## Reaching a set density in GaInSbAs (Pmm2) by adjusting the biaxial strain in the (100) plane

For GaInSbAs (Pmm2), the biaxial strain in the (100) plane is varied until the density reaches 5.633 g/cm³ within 0.010 g/cm³. Each run is a PBEsol calculation in VASP. The data set covers -1.6, -0.8, 0, +0.8 and +1.6 % and no intermediate settings.

At 0 %, the starting run gives 5.574 g/cm³. It is known that stretching a crystal usually lowers its density. With the current value too low, the next setting is -1.6 %, and it gives 5.689 g/cm³. A linear estimate from the previous two runs gives about -0.82 %. Next comes -0.8 %, the nearest available setting, with 5.633 g/cm³. With the target of 5.633 g/cm³ met within the tolerance, the search ends.